### Finding the uniaxial strain along z that gives Al (fcc) a chosen pressure

Our goal is a pressure of 3.1 GPa for Al (fcc), within 0.1 GPa, and the setting we can change is the uniaxial strain along z. We find it by running r2SCAN calculations in the unnamed code. Only the following settings are open to us for calculations: -3, -2.5, -2, -1.5, -1 and -0.5 %. Any answer must come from one of these.

Our first calculation is at -1.5 %, and the result is 1.5 GPa. At this point the result is too low. Here a basic fact helps us: stretching a crystal lowers the pressure in it. Following it, we choose -2.5 % for the next run and obtain 2.5 GPa. A straight line through the last two runs reaches the target at about -3.10 %. The nearest setting available is -3 %, and it gives 3.1 GPa. So the answer is -3 %, where the value is 3.1 GPa. We reached the target of 3.1 GPa in three runs.